Using MACE-MPA-0 in MACE 0.3.16, we search for the biaxial strain in the (010) plane at which the in-plane stress of AlIn2AsN2 (Pm) lies within 0.2 GPa of -2.7 GPa. Only the settings -1.6, -0.8, +0.8 and +1.6 % are open to calculation, so the search proceeds over this list alone.

Starting at +0.8 %, we find 1.2 GPa. At this stage the value is too high. It is known that more stretching needs more tensile stress, and so the setting -1.6 % should bring the value closer to the target. The run gives -2.6 GPa. This is within the tolerance of the target, so the search ends here.